Which biaxial strain in the (001) plane brings the mean nearest-neighbour distance of LaZr3Si4 (Pm) to 2.6163 Å? We accept anything within 0.0010 Å. To find out, we run r2SCAN in VASP. Nothing between the listed points is computed. The available settings are -2.25, -1.5, -0.75 and 0 %.

The search begins at 0 %, which gives 2.6360 Å.
The value came out too high. What we know is that stretching a crystal usually moves its atoms apart. So -1.5 % is the sensible next step. It gives 2.6162 Å.
That is close enough to the target. The search took two runs.